Finding the biaxial strain in the (001) plane that gives Zn3CdO4 (Pm) the volume per atom we want

So, for Zn3CdO4 (Pm): which biaxial strain in the (001) plane brings its volume per atom to 12.488 Å³, to within 0.030 Å³? We'll work it out with PET-MAD-S 1.6, using UPET. We can only run it at -3, -1.5, 0, +1.5 and +3 %, so those are the settings to pick from.

We start at +3 % and get 13.087 Å³. The value so far is too high, and we know that stretching a crystal usually gives it more volume. That points us to 0 %, which gives 12.794 Å³. From a straight line through the last two runs, the target should be around -3.1 %. We run at -3 %, the nearest available setting, and get 12.476 Å³. That's within the tolerance of the target, so we can stop here.

The table below lists every run described so far, in the order it was made.

| strain (%) | volume per atom (Å³) |
|---|---|
| 3 | 13.087 |
| 0 | 12.794 |
| -3 | 12.476 |